Calculations with SevenNet-l3i5 in SevenNet, made for one candidate at a time, are used to identify which of 12 crystals of two elements has a mean nearest-neighbour distance of 2.19 Å, within 0.03 Å.

The table below gives the mean atomic mass of each candidate, which is available in advance.

\begin{tabular}{lr}
\hline
candidate & mean atomic mass (u) \\
\hline
RhIr3 (I4/mmm) & 169.9 \\
Co6Ir (Cmcm) & 78.0 \\
Fe7Ni (Fm-3m) & 56.2 \\
Ga4C (R-3m) & 58.2 \\
AuMo (CsCl type) & 146.5 \\
Fe5Pd (P-6m2) & 64.3 \\
GaRu (CsCl type) & 85.4 \\
GeO2 (Fd-3m) & 34.9 \\
Mn2B (I4/mcm) & 40.2 \\
Ge3C (P2/m) & 57.5 \\
Zn2Cu (cubic Laves) & 64.8 \\
Re2W3 (R-3m) & 184.8 \\
\hline
\end{tabular}

Previous results show a trend within crystals of two elements: a higher mean atomic mass mostly goes with a larger mean nearest-neighbour distance. The search uses this to choose. For the first candidate, GaRu, the mean nearest-neighbour distance comes out as 2.63 Å. This is too high, so a crystal with a lower mean atomic mass comes next: GeO2, whose mean atomic mass is 34.9 u. It gives 1.73 Å. A linear estimate puts the target at a mean atomic mass of about 60.7 u. Of the remaining crystals, Ga4C is nearest, at 58.2 u, and it yields 2.08 Å. According to a linear estimate from the last two results, the target corresponds to a mean atomic mass of about 65.5 u. The nearest remaining candidate is Zn2Cu, at 64.8 u, which yields 2.59 Å. Since the result exceeds the target, the next candidate is Fe5Pd, with a lower mean atomic mass of 64.3 u. Its result is 2.45 Å. The search ended without a match. Based on the results gathered and the rule that guided the search, the wanted crystal was expected to have a mean atomic mass between 58.2 u and 64.3 u, yet none of the untried candidates fell within that range. The closest result was that of Ga4C, at 2.08 Å.